# Finding the strain along [010] under uniaxial stress at which LiPS3 (C2/m) reaches a target volume per atom

The task is to bring the volume per atom of LiPS3 (C2/m) to 21.977 Å³, within 0.010 Å³, by changing the strain along [010] under uniaxial stress. Each run is a PBE calculation in GPAW. We can only run the calculation at -1, 0, +1 and +2 %. No other settings are available.

The first run, at +1 %, gives 22.067 Å³. So far the result is too high. Because stretching a crystal usually gives it more volume, the next setting is 0 %. It gives 21.970 Å³. This meets the target. The search is over after two runs. Between the runs, the exact value 21.977 Å³ lies at about +0.07 %.